**Search for the biaxial strain in the (001) plane that yields a target minimum direct gap in Sr2Sb2S3O2 (C2/m)**

For Sr2Sb2S3O2 (C2/m), the biaxial strain in the (001) plane yielding a minimum direct gap of 1.11 eV to within 0.01 eV is sought. PBEsol calculations with the unnamed code are used for this purpose. Runs could be performed at -2.4, -1.2, 0, +1.2 and +2.4 % only.

An initial run at 0 % yields 1.09 eV. The result is too low. Since a single run does not indicate which direction to take, a further calculation at +1.2 % is made, yielding 1.05 eV. Since the previous step increased the deviation, a run on the opposite side, at -1.2 %, is performed and gives 1.15 eV. No setting meets the tolerance. The neighbouring settings -1.2 % and 0 % give results either side of the target of 1.11 eV, but neither lies close enough. The nearer is 0 %, with 1.09 eV, and a straight line between the two results reaches 1.11 eV at about -0.4 %.